### Screening of films with (100) faces that contain phosphorus for a target ionisation energy

Calculations with r2SCAN in VASP are made, candidate by candidate, to find which of 17 films with (100) faces that contain phosphorus reaches an ionisation energy of 5.92 eV within 0.06 eV. Structural relaxation had been carried out separately, with PBEsol, prior to these calculations.

The table below lists the band gap of each candidate, taken from earlier calculations.

| candidate | crystal structure | film | band gap (eV) |
|---|---|---|---|
| Al3As2P(100) | I-4m2 | 4.0 Å | 2.3 |
| Al6SbAsP4(100) | – | 8 Å, Sb at the surface | 1.5 |
| Al4InAs2P3(100) | Imm2 | 6.0 Å | 0.5 |
| Al5As3P2(100) | Imm2 | 7.9 Å | 1.6 |
| Y3P3S2O10(100) | – | 10 Å, S at the surface | 3.3 |
| AlGa2P2N(100) | Imm2 | 7.2 Å | 0.8 |
| Ga2InSbP2(100) | I-4m2 | 8.2 Å | 0.9 |
| AlB2PN2(100) | Imm2 | 5.3 Å | 0.6 |
| In2PBr(100) | Pmn2_1 | 8.3 Å | 0.7 |
| Al5Sb2P3(100) | I-4m2 | 8.1 Å | 0.9 |
| AlGa4P5(100) | I-4m2 | 5.8 Å | 0.6 |
| ScAlAsP(100) | Pmn2_1 | 6.1 Å | 1.1 |
| Al5As4P(100) | I-4 | 17.8 Å | 0.5 |
| Al2In3P5(100) | I-4m2 | 6.1 Å | 0.6 |
| In2BAsP2(100) | I-4m2 | 3.8 Å | 0.5 |
| Al2GaAsP2(100) | Imm2 | 11.7 Å | 1.4 |
| AlPS4(100) | I-4 | 11.1 Å | 2.3 |

The choice is guided by earlier results for films with (100) faces that contain phosphorus, in which a larger band gap mostly came with a higher ionisation energy. Calculation of the first candidate, Al5As3P2(100), yields 5.82 eV. With the result too low, Al3As2P(100) is calculated next, as its band gap of 2.3 eV is larger. The value obtained is 5.95 eV. This is the crystal that was looked for. The search is concluded after two runs.